# NbSi2 (Cmcm): the biaxial strain in the (001) plane that gives the wanted density

The aim is a density of 5.14 g/cm³ for NbSi2 (Cmcm), within 0.01 g/cm³. The biaxial strain in the (001) plane required is searched for with rVV10 in VASP. Calculations are available for -1.2, 0, +1.2 and +2.4 % only.

A first run at 0 % gives 5.31 g/cm³. The result is too high, and stretching a crystal usually lowers its density. The next setting is therefore +2.4 %, for which 5.14 g/cm³ is obtained. This is within the tolerance, and the search is ended.